We searched for the biaxial strain in the (001) plane that brought the band gap of PbTiO3 (Amm2) to 2.24 eV, to within 0.01 eV, using PBE calculations in VASP. Only a fixed set of settings was available for the simulations: -0.75, 0, +0.75 and +1.5 %.

The first run, at 0 %, gave 2.17 eV. The value was below the target, but one run gave no direction, so the next was made at −0.75 %, giving 2.14 eV.

Fitting a straight line to the last two runs gave an estimate of about +1.75 %. The closest available setting was +1.5 %, and it yielded 2.24 eV. With that, the target of 2.24 eV was met, and the search stopped.